Here is how I searched 11 crystals of space group Pm for a formation energy of -0.288 eV/atom, to within 0.020 eV/atom. Each candidate was calculated separately with PBE+D3(BJ) in GPAW.

The table below lists the mean nearest-neighbour distance of each candidate, which I took from earlier calculations.

```
candidate     mean nearest-neighbour distance (Å)
HfSnTe2S2                                  2.6574
Mo4Te2SeS5                                 2.4622
Ta2ReMoTe4S4                               2.5137
W2Mo2TeSe4S3                               2.4692
TiWMo2Te8                                  2.7277
TaPtSeS3                                   2.4291
HfTiBrN2Cl                                 2.2150
W3MoSe8                                    2.5429
Nb4Te3Se2S3                                2.5522
TiPtTe2Se2                                 2.5782
PdPtTe2Se2                                 2.5995
```

For crystals of space group Pm, previous results suggest that a larger mean nearest-neighbour distance tends to mean a higher formation energy, and I picked candidates accordingly.

1. I began with PdPtTe2Se2 and found a formation energy of -0.357 eV/atom.
2. That was too low. I tried HfSnTe2S2 next, with a mean nearest-neighbour distance of 2.6574 Å, which is larger, and found -0.746 eV/atom.
3. This didn't follow the rule: HfSnTe2S2 took me further from the target. Evidently mean nearest-neighbour distance doesn't decide everything, so I continued. As the last result was too low, the search moved to a larger mean nearest-neighbour distance and took TiWMo2Te8 (2.7277 Å), giving -0.296 eV/atom.

So this is the crystal I was looking for, and I stopped after three runs.